Which of the crystals with the zinc-blende structure has the wanted band gap

Which of 11 crystals with the zinc-blende structure has a band gap of 0.725 eV, within 0.070 eV? To find out, I calculated the band gap with revPBE in Quantum ESPRESSO 7.5 for one candidate after another. Here are the candidates with their mean atomic mass, which I had before the search.

| candidate | mean atomic mass (u) |
|---|---|
| CoSi | 43.51 |
| WC | 97.93 |
| SiSn | 73.40 |
| BN | 12.41 |
| ZnO | 40.69 |
| SnC | 65.36 |
| SiC | 20.05 |
| SiGe | 50.36 |
| BAs | 42.87 |
| HfC | 95.25 |
| GeC | 42.32 |

In my earlier results for crystals with the zinc-blende structure, those with a higher mean atomic mass mostly have a smaller band gap. I used this to guide the choice, but only within crystals with the zinc-blende structure. For the first candidate, SnC, I obtained 0.641 eV. The value lies below the target, so I went on to SiGe, whose mean atomic mass is lower (50.36 u). It gave 0.685 eV. SiGe gives 0.685 eV, close enough to 0.725 eV. In total I needed two runs.